At what biaxial strain in the (001) plane does the density of WMoSi2Ge2 (Amm2) come to 9.26 g/cm³? A result within 0.01 g/cm³ is accepted, and each run is made with PET-MAD-S 1.6 in UPET 0.3.1. Only a limited set of settings is available for the calculations, namely -0.5, 0, +0.5 and +1 %.

A first run is made at 0 %, and a value of 9.42 g/cm³ is obtained. The next setting is fixed by the observation that stretching a crystal usually lowers its density. As the present value is too high, the run is made at +0.5 %. It gives 9.34 g/cm³. Drawing a straight line through the two most recent results places the target at about +1.00 %. The calculation is carried out at +1 %, the setting closest to this, giving 9.26 g/cm³. This value is accepted, as it lies within the tolerance of the target.

The runs are collected in the following table, in the order in which they were made.

| strain (%) | density (g/cm³) |
|---|---|
| 0 | 9.42 |
| 0.5 | 9.34 |
| 1 | 9.26 |